Target: a volume per atom of 19.201 Å³ for La2Ga8Co (P4/mmm), with a tolerance of 0.020 Å³. We vary the strain along [100] under uniaxial stress and calculate each case with PBEsol in GPAW. The settings we can actually compute are -2, -1, 0, +1 and +2 %, and no others.

We start at +2 % and get 19.435 Å³. The current value is too high, and stretching a crystal usually gives it more volume. So the next run uses +1 %. The result is 19.322 Å³.

A straight line through the last two runs reaches the target at about −0.1 %. The nearest available setting is 0 %, and it gives 19.208 Å³. That is inside the tolerance. No further runs are needed.